**Finding a target mean nearest-neighbour distance among crystals of space group P1**

We calculate the mean nearest-neighbour distance of 12 crystals of space group P1 one after another, with PBE in VASP 6.6.1, until one lands within 0.0300 Å of 2.0146 Å. The mean atomic mass of every candidate is already known:

```
candidate      mean atomic mass (u)
Si2Ge3SnN8                       36
AlGaIn8As4P6                     75
AlGaIn6P8                        65
GaInAs2                          84
GaBiSb2Se6                      100
Hf2Sn2TeSe4S3                    95
NiRuSiGe                         65
ScAlGa4In2O12                    39
GeSnSb4Te8                      121
MgZn2CdO4                        41
CaZnCd2O4                        49
HfTiSi2N4O2                      37
```

In crystals of space group P1, a higher mean atomic mass usually comes with a larger mean nearest-neighbour distance, according to earlier results. The search relies on this.

The search begins with AlGaIn8As4P6, whose mean nearest-neighbour distance is 2.5323 Å. The result exceeds the target. We move to a lower mean atomic mass and pick Si2Ge3SnN8 (36 u), which gives 1.8020 Å. By a straight line through the last two results, the target lies near a mean atomic mass of 47 u. Closest among those left is CaZnCd2O4 with 49 u, and it gives 2.1096 Å. A linear estimate points to a mean atomic mass of roughly 45 u. The closest remaining candidate is MgZn2CdO4, with 41 u. It yields 2.0164 Å. That is within the tolerance, so this crystal is the one sought. The search stops here.